### Matching a wanted lattice parameter c for MnNi6Pd (P4/mmm) by adjusting the share of Ni replaced by Zn

Find the share of Ni replaced by Zn for which the lattice parameter c of MnNi6Pd (P4/mmm) is 7.015 Å, to within 0.004 Å. The lattice parameter c comes from PBEsol calculations in Quantum ESPRESSO 7.5. The available settings are 0, 4.17, 8.33 and 16.67 %. There are no runs at any other setting.

The first run is at 8.33 % and gives 7.074 Å. Too high, and one run alone gives no direction. At 4.17 % the result is 7.086 Å. The step went the wrong way, so we switch sides to 16.67 %. It gives 7.013 Å. Inside the tolerance. The search finishes after three runs.